At what thickness of a film with (110) faces does BeTe (zinc blende) arrive at an electron affinity of 3.823 eV, give or take 0.004 eV? The search below answers this with PBEsol calculations in the unnamed plane-wave code. Runs are available at 5.9, 9.9, 13.9 and 17.8 Å and at no other settings.

The first run, at 5.9 Å, gives 4.390 eV. The search began at the edge of the range, where the result turned out too high. That narrowed the options to settings on one side only, and the following run, with 13.9 Å, gives 3.824 eV. This result is close enough to the target of 3.823 eV, and the search stops.